### Selection of a crystal from crystals of space group P4_2/mnm by its formation energy

This search covers 12 crystals of space group P4_2/mnm. It looks for a formation energy of −0.3954 eV/atom, within 0.0700 eV/atom. Each run is a PBEsol calculation in VASP for a single candidate.

Input data: the mean nearest-neighbour distance of each candidate, from earlier calculations.

```json
[
  {"candidate": "Ta2PtO6", "mean nearest-neighbour distance (Å)": 2.001},
  {"candidate": "WS2", "mean nearest-neighbour distance (Å)": 2.356},
  {"candidate": "HfO2", "mean nearest-neighbour distance (Å)": 2.076},
  {"candidate": "CoP2O6", "mean nearest-neighbour distance (Å)": 1.748},
  {"candidate": "MgSb2O6", "mean nearest-neighbour distance (Å)": 2.002},
  {"candidate": "TiNi4As2", "mean nearest-neighbour distance (Å)": 2.364},
  {"candidate": "In3Fe", "mean nearest-neighbour distance (Å)": 2.593},
  {"candidate": "MgAs2O6", "mean nearest-neighbour distance (Å)": 1.867},
  {"candidate": "GaN", "mean nearest-neighbour distance (Å)": 1.916},
  {"candidate": "MgBi2O6", "mean nearest-neighbour distance (Å)": 2.088},
  {"candidate": "MgS", "mean nearest-neighbour distance (Å)": 2.427},
  {"candidate": "AlAs", "mean nearest-neighbour distance (Å)": 2.444}
]
```

Guide for the search: earlier results for crystals of space group P4_2/mnm. In these, the formation energy is mostly higher where the mean nearest-neighbour distance is larger. WS2 is calculated first. It gives −0.4684 eV/atom. The last result is too low. A crystal with a larger mean nearest-neighbour distance is next. This is TiNi4As2, with a mean nearest-neighbour distance of 2.364 Å. It gives −0.4783 eV/atom. TiNi4As2 did not bring the result closer. The mean nearest-neighbour distance is only a rough guide. Since the value is too low, MgS follows. Its mean nearest-neighbour distance of 2.427 Å is larger. The calculation gives −1.3928 eV/atom. The rule of thumb fails for MgS. Its result lies further from the target. Other factors besides the mean nearest-neighbour distance matter. Since the value is too low, In3Fe follows. Its mean nearest-neighbour distance of 2.593 Å is larger. The calculation gives 0.0145 eV/atom. A straight line through the last two results puts the target at a mean nearest-neighbour distance of about 2.545 Å. Among those left, AlAs comes nearest, at 2.444 Å. It gives −0.3651 eV/atom. The calculation for AlAs gives −0.3651 eV/atom. The target is met after five runs.